We search 12 crystals of space group Cmmm that contain fluorine for a minimum direct gap of 5.536 eV, allowing 0.200 eV. The candidates are calculated one after another with PBEsol, using VASP.

For all candidates, the mean atomic mass is known in advance:

```
candidate  mean atomic mass (u)
AlCuF4                       28
Na2YS2F                      36
Ca3ZnF8                      28
Ca2OF2                       27
NaAsF4                       29
AlAuF4                       50
ZnCdF4                       42
Li2YTe2F                     63
ZnCdH2F2                     36
Mg3ZnF8                      24
MgCdF4                       35
ZnCd3F8                      46
```

Earlier results for crystals of space group Cmmm that contain fluorine show that those with a higher mean atomic mass mostly have a smaller minimum direct gap. This guides the choice.

Our first choice is NaAsF4, and its minimum direct gap is 3.310 eV.

To bring the value up, we pick a crystal whose mean atomic mass is lower: Mg3ZnF8, at 24 u. The result is 5.669 eV.

This crystal meets the target of 5.536 eV within the tolerance, so it is the one we wanted.